Pressure as a control on the maximum zone-centre phonon frequency without LO shift of C (diamond)

Which pressure gives C (diamond) a maximum zone-centre phonon frequency without LO shift of 1306 cm⁻¹, within 1 cm⁻¹? We answer this with PBE calculations in VASP 6.6.1. The answer has to come from a fixed set of settings, because runs are possible only at 0, 2, 4 and 6 GPa.

At 0 GPa, our first run yields 1291 cm⁻¹.

Our first choice is the setting at one end of the range, and the result is too low. Only one side is left to search. We continue with 2 GPa, which gives 1297 cm⁻¹.

The value approaches the target but does not reach it. At 4 GPa, further along, we get 1302 cm⁻¹.

A straight line through the last two runs reaches the target at about 5.6 GPa. The nearest available setting is 6 GPa, which gives 1308 cm⁻¹.

No available setting meets the tolerance. The target of 1306 cm⁻¹ falls between 4 GPa and 6 GPa, of which 6 GPa comes closer with 1308 cm⁻¹. Interpolating linearly between them, we expect the target at roughly 5.3 GPa.

The table below lists every run described above, in the order in which we made them.

| pressure (GPa) | max. phonon at Γ, no LO shift (cm⁻¹) |
|---|---|
| 0 | 1291 |
| 2 | 1297 |
| 4 | 1302 |
| 6 | 1308 |